The task: find the pressure at which InSe (R3m) has a lattice parameter c of 23.71 Å, give or take 0.08 Å. Each trial is an r2SCAN+D3(BJ) calculation run in VASP. Only the settings 0, 2, 4 and 6 GPa are open to us, so we work with these.

At 0 GPa, the first calculation gives 25.32 Å. The value so far is too high. Since pressure usually shortens the lattice parameters, the next setting should be 2 GPa. It gives 24.46 Å. Using a linear estimate through the last two points gives about 3.7 GPa. The nearest setting is 4 GPa, and there the value is 24.01 Å. A straight line through the last two runs reaches the target at about 5.3 GPa. The nearest available setting is 6 GPa, and it gives 23.72 Å. The result falls within the tolerance, so the search is finished after four runs.